The task: among 11 sheets that contain iodine, find one with a band gap of 2.0 eV, give or take 0.1 eV. Each candidate is calculated separately with PBE+D3(BJ), using GPAW 26.7.0.

The table below lists the mean nearest-neighbour distance of each candidate, known from earlier calculations.

| candidate | form | mean nearest-neighbour distance (Å) |
|---|---|---|
| Hf2As2IBr | 2 layers | 2.7046 |
| AsI3 | 3 layers | 2.8696 |
| ZrTiI2N2 | single layer | 2.3378 |
| TaMoAs2I2 | single layer | 2.6416 |
| AlCuAsI | 4 layers | 2.4991 |
| BiSbI6 | 3 layers | 3.0429 |
| PbI2 | 2 layers | 3.2405 |
| Bi2I5Br | single layer | 3.0218 |
| Bi2I3Br3 | 2 layers | 2.9603 |
| ZrPI | single layer | 2.7005 |
| AgI | single layer | 2.9072 |

For sheets that contain iodine, earlier results show the mean nearest-neighbour distance and the band gap mostly rising together, so a larger mean nearest-neighbour distance suggests a larger band gap. That guides our choice.

As a first try we take Bi2I5Br. The calculated band gap is 2.6 eV. Too high a result points to a smaller mean nearest-neighbour distance, and AsI3, at 2.8696 Å, is calculated next, yielding 2.0 eV. This crystal meets the target, and we have found it after two runs.